**Screening crystals that contain aluminium for a target formation energy**

Which of 11 crystals that contain aluminium has a formation energy of -0.6373 eV/atom, give or take 0.0300 eV/atom? To answer this, we calculate the formation energy of one candidate after another, using PBE in SIESTA. The following table shows the known mean atomic mass of all candidates.

```
candidate	structure	mean atomic mass (u)
AlIn6Sb2As5	Cm	95.29
YAlRu3Si	P6_3/mmc	74.53
Al3In2N5	R-3m	38.06
Al2In3Sb3As2	Imm2	91.35
Al3Ga2BSb6	P3m1	80.15
LiAlO2	P4_12_12	16.48
Al4Cu11Ag	P-4m2	57.18
AlFeNi2	P4/mmm	50.05
Hf3Al2Pb3C2	P-4m2	123.51
AlGa2In2As5	R3m	77.07
TaAl3	I4/mmm	65.47
```

Earlier results for crystals that contain aluminium show that those with a higher mean atomic mass mostly have a higher formation energy, and we use this to guide the choice of candidates.

1. We start with AlIn6Sb2As5, whose formation energy comes out as -0.2322 eV/atom.
2. Since we are above the target, the next candidate should have a lower mean atomic mass. We choose Al3Ga2BSb6, whose mean atomic mass is 80.15 u, and get 0.0174 eV/atom.
3. Against our expectation, the result for Al3Ga2BSb6 moved away from the target, a reminder that the mean atomic mass is only a rough guide. The search continues. Because the value is above the target, we look for a lower mean atomic mass and take Al4Cu11Ag (57.18 u). Its result is -0.1664 eV/atom.
4. Too high. A crystal with a lower mean atomic mass should bring us closer, so we try Al3In2N5 with 38.06 u, which gives -0.6179 eV/atom.

That makes this crystal the one sought, and no further candidates need to be checked.